## A crystal among crystals that contain magnesium with the target minimum direct gap

I went looking among 14 crystals that contain magnesium for one with a minimum direct gap of 2.12 eV (tolerance 0.20 eV), running GPAW 26.7.0 with GLLB-SC on one candidate after another. Before these calculations I had relaxed the crystal structures with PBE. The mean atomic mass is already known for every candidate, and I list it below.

```
candidate	structure	mean atomic mass (u)
Mg3CdS4	P-43m	39.20
MgZn5O6	P-4m2	37.27
MgZn3O4	I-42m	35.56
MgZn2SeS2	I-4m2	49.69
Mg2SiO4	I4/mmm	20.10
Mg3Zn3TeSe3S2	P31m	58.14
BaMg2As2	P-3m1	67.16
Mg2Cd2TeSe3	Pmm2	79.74
Ba2MgBr6	P-3m1	86.49
Mg2SeS	R3m	39.91
MgZn2O3	Cm	33.84
MgSe	rock salt	51.64
MgZnF4	P-42_1m	27.61
BaNa2MgPNO8	P3	27.18
```

I chose with one rule in mind: for crystals that contain magnesium, earlier results show the mean atomic mass and the minimum direct gap mostly move in opposite directions, so a higher mean atomic mass points to a smaller minimum direct gap.

For Mg2SeS, my first calculation, I got 5.09 eV.

The result exceeded the target, and a candidate with a higher mean atomic mass was chosen, BaMg2As2 at 67.16 u. This gave 2.75 eV.

Joining the last two results with a straight line, I expected the target at a mean atomic mass of roughly 74.50 u. So I took Mg2Cd2TeSe3 (79.74 u) and got 2.11 eV.

That makes this the crystal I was after, matching 2.12 eV closely enough.